Which biaxial strain in the (110) plane brings ZnCo2S4 (spinel) to the target mean nearest-neighbour distance?

We want the biaxial strain in the (110) plane that brings the mean nearest-neighbour distance of ZnCo2S4 (spinel) to 2.2463 Å, allowing 0.0010 Å either way. Calculations with PBEsol in VASP settle this. The settings we can compute are limited to -1.2, 0, +1.2 and +2.4 %.

To begin with, we calculate at −1.2 % and get 2.2286 Å. The value so far is too low. Since stretching a crystal usually moves its atoms apart, the next setting to try is +1.2 %, which gave 2.2497 Å.

The results at −1.2 % and +1.2 % bracket the target. We pick 0 %, between the two, and get 2.2422 Å. Neither 0 % nor +1.2 % gets within the tolerance of the target, although 2.2463 Å sits between their results and the two settings are neighbours. The closer result belongs to +1.2 %, at 2.2497 Å. Drawing a straight line between the two results, the target would be reached at about +0.7 %.